Exercise: the biaxial strain in the (100) plane that gives Ni3PdSi4 (Pm) a chosen density

Exercise: at which biaxial strain in the (100) plane does the density of Ni3PdSi4 (Pm) reach 6.302 g/cm³, within 0.009 g/cm³? Calculations with PET-OMat-S in UPET 0.3.1 answer this. The search is restricted to 0, +0.75, +1.5 and +2.25 %, since no other settings can be run.

At 0 %, the first run gives 6.368 g/cm³. Because stretching a crystal usually lowers its density, a result that is too high calls for +0.75 % next. It gives 6.327 g/cm³. A straight line through the last two runs reaches the target at about +1.21 %. The nearest available setting is +1.5 %, which gives 6.282 g/cm³. The search ends without a match: +0.75 % and +1.5 % are neighbouring settings whose results bracket 6.302 g/cm³, yet both miss the tolerance. Closest is +1.5 % (6.282 g/cm³). Linear interpolation places 6.302 g/cm³ at about +1.17 %.